We determine, with MEAM in LAMMPS, the strain along [0001] under uniaxial stress at which Li (hcp) attains a transverse strain of -0.525 % to within 0.060 %. Calculations are available only at -3, -1.5, +1.5 and +3 %.

We begin at +1.5 % and obtain -0.272 %. With the value too high, the next step follows from physics: a crystal that is stretched in one direction usually shrinks across it. Hence +3 %, giving -0.496 %. The target is reached at +3 %, with -0.496 %.